Target: a band gap of 0.520 eV, tolerance 0.100 eV, among 13 crystals that contain silicon. The calculations use LDA in CP2K and treat one candidate at a time. The crystal structures come from an earlier relaxation with PBE.

The following list shows the mean atomic mass, known for all candidates.

| candidate | structure | mean atomic mass (u) |
|---|---|---|
| Si11Sn | Pmm2 | 35.64 |
| RbGaSiO4 | P6_3 | 35.32 |
| Si7SnC8 | Cm | 25.71 |
| Si11Ge | Pmm2 | 31.80 |
| Si11Sn | Cm | 35.64 |
| FeCu3Si4 | R3 | 44.85 |
| SiGe11 | P3m1 | 68.92 |
| TiVSiGe | Pmm2 | 49.88 |
| CoNiSi3Ge | R3m | 45.75 |
| Ni4SiGeO8 | F-43m | 33.11 |
| La2CdSi | Amm2 | 104.58 |
| Si3Ge4Sn | P-4m2 | 61.69 |
| SiO2 | C2 | 20.03 |

Among crystals that contain silicon, earlier results show that a higher mean atomic mass mostly goes with a smaller band gap. This guides the choice. The first calculation treats CoNiSi3Ge and yields 0.000 eV. The result falls short of the target. We move to a lower mean atomic mass and pick Si11Sn (Cm) (35.64 u), which gives 0.282 eV. A straight line through the last two results puts the target at a mean atomic mass of about 27.11 u. Of the remaining candidates, Si7SnC8 comes closest (25.71 u) and gives 1.692 eV. A linear estimate points to a mean atomic mass of roughly 33.96 u. The closest remaining candidate is Ni4SiGeO8, with 33.11 u. It yields 0.379 eV. The last two results, joined by a straight line, call for a mean atomic mass near 32.32 u. Among the candidates left, Si11Ge at 31.80 u comes nearest and gives 0.559 eV. That is within the tolerance, so this crystal is the one sought. The search stops here.